# Tuning the volume per atom of Ga4TeSe2S (Cm) by biaxial strain in the (001) plane

At which biaxial strain in the (001) plane does the volume per atom of Ga4TeSe2S (Cm) come to 23.458 Å³, within 0.080 Å³? Calculations with rev-vdW-DF2 in VASP 6.6.1 answer this. Runs are available only at the following settings: -2.4, -1.2, 0, +1.2 and +2.4 %.

The first run, at +2.4 %, gives 24.931 Å³. The value so far is too high. Since stretching a crystal usually gives it more volume, the next setting to try is +1.2 %, and it gives 24.522 Å³. A straight line through the last two runs reaches the target at about -1.9 %. The nearest available setting is -2.4 %, which gives 23.417 Å³. That is within the tolerance, so the search ends here.